# Which of the crystals of space group P3m1 that contain carbon comes closest to the target elastic constant C11

We have been working through 12 crystals of space group P3m1 that contain carbon to find one with an elastic constant C11 of 71.56 GPa, within 10.00 GPa, by calculating the elastic constant C11 of each candidate in turn with SevenNet-l3i5 in SevenNet.

The volume per atom of each candidate is known from earlier calculations and is listed in the table below.

```
candidate   volume per atom (Å³)
Tl2CO                     18.891
TiWC                      12.627
SiSnPbC                   22.675
TiTa2V5C4                 12.080
NbCrSi3C5                 11.319
Ga2CO                     12.820
MoGeSnC                   18.718
TiTa2Nb5C4                14.133
In2CO                     16.820
SiSnC2                    13.225
Si5SnC6                   11.428
Si7PbC8                   11.351
```

Within crystals of space group P3m1 that contain carbon, earlier results show the volume per atom and the elastic constant C11 moving in opposite directions for the most part, with a larger volume per atom mostly meaning a lower elastic constant C11, and this informed the order of the search.

The first candidate was NbCrSi3C5, whose elastic constant C11 came out as 302.77 GPa. This is too high, so we turned next to a crystal with a larger volume per atom, namely Tl2CO, whose volume per atom is 18.891 Å³. It gave 109.68 GPa. The result was too high. We therefore chose a candidate with a larger volume per atom, SiSnPbC with 22.675 Å³, and obtained 66.07 GPa. The search therefore stopped with this crystal as the one being looked for.